## Search over strain along [11-20] under uniaxial stress for a chosen uniaxial stress of AlBPN (P3m1)

At which strain along [11-20] under uniaxial stress does the uniaxial stress of AlBPN (P3m1) come to -3.4 GPa, within 0.3 GPa? The search answers this with PBEsol calculations in VASP. Calculations are available only at -1, -0.5, +0.5 and +1 %.

The first run is at -0.5 %. It gives -1.7 GPa. A result that is too high calls for a change of setting. The change is chosen because more stretching needs more tensile stress. -1 % is taken next. It yields -3.5 GPa. This is within the tolerance. The search ends here. Interpolation between the runs puts exactly -3.4 GPa at about -0.972 %.